## The lattice parameter c across crystals of space group R-3m that contain oxygen and the search for a chosen value

Among 8 crystals of space group R-3m that contain oxygen, the search is for a crystal with a lattice parameter c of 17.89 Å, within 0.07 Å, and the candidates are taken one by one and calculated with r2SCAN+SOC using the unnamed code. The table below lists the candidates together with their mean atomic mass, which is already known.

```
candidate  mean atomic mass (u)
NiPdO2                    49.28
RbBiO2                    81.61
CuScO2                    35.12
KBiO2                     70.02
GaCuO2                    41.32
InCuO2                    52.59
LiBiO2                    61.98
CoPtO2                    71.50
```

Earlier results for crystals of space group R-3m that contain oxygen show that those with a higher mean atomic mass mostly have a larger lattice parameter c, and this trend guides the choice of candidates. The search begins with CuScO2, whose lattice parameter c comes out as 17.03 Å. With the value too low, the next choice is NiPdO2, which has a higher mean atomic mass of 49.28 u and gives 17.91 Å. This crystal is therefore the one that was sought, and the search ends here.